The goal is to find, among 11 crystals that contain selenium, a crystal whose band gap is 2.93 eV to within 0.10 eV. The band gap was computed with r2SCAN in VASP 6.6.1, candidate by candidate.

These are the candidates, along with their mean atomic mass, which is already known:

| candidate | structure | mean atomic mass (u) |
|---|---|---|
| ZnCd4Se2S3 | R3m | 76.91 |
| Cu2Se | antifluorite | 68.69 |
| Zr3HfSe8 | P-4m2 | 90.33 |
| Na2SeO4 | Cmcm | 26.99 |
| ZnIn2Se4 | spinel | 87.27 |
| Zr3TiSe8 | Pmm2 | 79.44 |
| Mg2SeS | R-3m | 39.91 |
| Al2CdSe4 | spinel | 68.89 |
| Ba4BiPSe | I4mm | 124.03 |
| Na6SeS2 | I4/mmm | 31.23 |
| ZnHg7Te5Se3 | R3m | 146.53 |

Earlier results for crystals that contain selenium show that a higher mean atomic mass mostly goes with a smaller band gap, so that's a useful guide for picking the next candidate.

1. The first candidate is Mg2SeS, and its band gap comes out at 2.63 eV.
2. That's below the target. Next is Na6SeS2, whose mean atomic mass is lower at 31.23 u, and it gives 2.90 eV.

It's within the tolerance, so this is the one. Total: two runs.